## Screening crystals of space group P6_3/mmc that contain indium for a target maximum zone-centre phonon frequency without LO shift

The aim is to find, among 10 crystals of space group P6_3/mmc that contain indium, a crystal whose maximum zone-centre phonon frequency without LO shift is 261.43 cm⁻¹, to within 20.00 cm⁻¹. Candidates are calculated one after the other using PBEsol in VASP 6.6.1.

The table below gives the known mean atomic mass for each candidate.

| candidate | mean atomic mass (u) |
|---|---|
| ScInO2 | 47.9 |
| Ti2InC | 55.6 |
| V2InN | 57.7 |
| AlInO2 | 43.4 |
| InAuTe | 146.5 |
| CaInAs | 76.6 |
| SrIn2As2 | 93.4 |
| LiInC | 44.6 |
| LiInO2 | 38.4 |
| CsInO2 | 69.9 |

Earlier results for crystals of space group P6_3/mmc that contain indium show that those with a higher mean atomic mass mostly have a lower maximum zone-centre phonon frequency without LO shift, which helps guide the choice.

Starting with V2InN, the calculation gives 629.71 cm⁻¹.

That is above the target. Next comes SrIn2As2, with a higher mean atomic mass of 93.4 u, and it gives 205.17 cm⁻¹.

Drawing a straight line through the two latest results, the target should lie near a mean atomic mass of 88.7 u. The closest remaining candidate is CaInAs (76.6 u), which yields 219.83 cm⁻¹.

That is too low, so the next candidate has a lower mean atomic mass: CsInO2, with 69.9 u. It gives 463.91 cm⁻¹.

After four runs, the search ends without a match. The results so far and the rule that guided the search point to a mean atomic mass between 69.9 u and 76.6 u, but none of the untried candidates falls in that range. The closest result was that of CaInAs, at 219.83 cm⁻¹.